Using UPET 0.3.1 at the PET-OMat-S level, we search for the biaxial strain in the (0001) plane at which the volume per atom of GaBP2 (R3m) equals 15.6 Å³ within 0.1 Å³. The available runs are restricted to settings of -1.6, -0.8, 0, +0.8 and +1.6 %.

At 0 %, the first result is 16.1 Å³. The value obtained so far is too high. Since stretching a crystal usually gives it more volume, the next run used -0.8 %, which gave 15.9 Å³.

From a linear estimate through the last two points, the target is expected near -2.00 %. We therefore run at -1.6 %, the closest available setting, and obtain 15.6 Å³. With this result inside the tolerance, the search is complete after three runs in total.